Effect of strain along [100] under uniaxial stress on the density of TiTeSe2 (Pm)

The question is which strain along [100] under uniaxial stress brings the density of TiTeSe2 (Pm) to 5.87 g/cm³, within 0.01 g/cm³. It is answered with r2SCAN+D3(BJ) in VASP. Values are available at 0, +1.2, +2.4 and +3.6 %. Other settings have no entries.

First run: at 0 %, 5.99 g/cm³. The current value is too high. The next setting is +2.4 %, because stretching a crystal usually lowers its density. The result is 5.89 g/cm³. Moving further in the same direction, we run at +3.6 %. This gives 5.84 g/cm³. No setting meets the target. +2.4 % and +3.6 % are neighbours, and the target of 5.87 g/cm³ lies between their results. Neither result is within the tolerance. The closest is +2.4 %, with 5.89 g/cm³. A straight line between the two results reaches 5.87 g/cm³ at about +2.9 %.